This section determines the strain along [001] under uniaxial stress for which the mean nearest-neighbour distance of Na2Te (antifluorite) is 3.0862 Å within 0.0007 Å. All runs use LDA in CP2K 2026.2. Runs are available at -3, -2, -1 and 0 % and at no intermediate or further settings.

The first calculation is done at 0 % and gives 3.0954 Å. Because stretching a crystal usually moves its atoms apart, a value that is too high indicates which side to search. The next setting was -1 %, and the result was 3.0907 Å. From the last two runs, a linear estimate gives roughly -2.0 %. The next run is therefore at -2 %, the nearest possible setting, and gives 3.0863 Å. This meets the target within the tolerance. The search stops here, with three runs made in total.